### Finding the strain along [100] under uniaxial stress that gives Ba2TaFeO6 (P4/mmm) a desired transverse strain

We want to find the strain along [100] under uniaxial stress at which Ba2TaFeO6 (P4/mmm) has a transverse strain of -0.73 %, to within 0.07 %, using MACE-MPA-0 calculations in MACE 0.3.16. Calculations are available only at the following settings: -2.4, -1.2, +1.2 and +2.4 %.

The first run, at -2.4 %, gives 0.76 %.

With the result too high, we can rely on a simple physical fact: a crystal that is stretched in one direction usually shrinks across it. The setting that this suggests next is -1.2 %, and it gives 0.37 %.

A straight line through the last two runs reaches the target at about +2.2 %. The nearest available setting is +2.4 %, which gives -0.70 %.

Since this agrees with -0.73 % within the tolerance, the search is complete after three runs.